**Screening of point defects in crystals that contain bismuth for a target maximum gap near the Fermi level**

This record covers a search among 10 point defects in crystals that contain bismuth for a maximum gap near the Fermi level of 0.70 eV within 0.10 eV. The maximum gap near the Fermi level of each candidate was calculated individually, using r2SCAN+rVV10 in the unnamed plane-wave code.

The change in volume per atom of each candidate was already known from earlier calculations and is listed below.

| candidate | crystal structure | defect | change in volume (%) |
|---|---|---|---|
| VFeBi | half-Heusler | Ta-doped, cell of 24 atoms | 1.079 |
| SrBi2O4 | C2/m | 12.5% S | 12.815 |
| BiFeO3 | R3c | Na-doped, cell of 40 atoms | 0.421 |
| SnBiSbTe4 | C2/m | In-doped, cell of 42 atoms | -0.737 |
| GeBi4Te7 | P-3m1 | Cl-doped, cell of 36 atoms | -0.106 |
| Bi4Sb2Te8S | C2/m | Sn-doped, cell of 30 atoms | -1.117 |
| AgBiAsI | R3m | 14.3% S | -1.059 |
| Hg3Bi2S2Cl8 | C2/m | 25% Pb | -0.324 |
| Ge2BiSbTe5 | R3m | Sc-doped, cell of 36 atoms | -0.695 |
| SiBi4Te7 | P-3m1 | Sn-doped, cell of 48 atoms | -0.806 |

Previous results for point defects in crystals that contain bismuth had shown that a larger change in volume per atom was mostly accompanied by a larger maximum gap near the Fermi level, and the next pick was based on this.

The initial candidate, AgBiAsI with 14.3% S, yielded a maximum gap near the Fermi level of 0.39 eV.

With the result too low, the search moved to a larger change in volume per atom: Na-doped BiFeO3 (0.421 %), which gave 0.63 eV.

The requirement was met, and no further crystals were examined.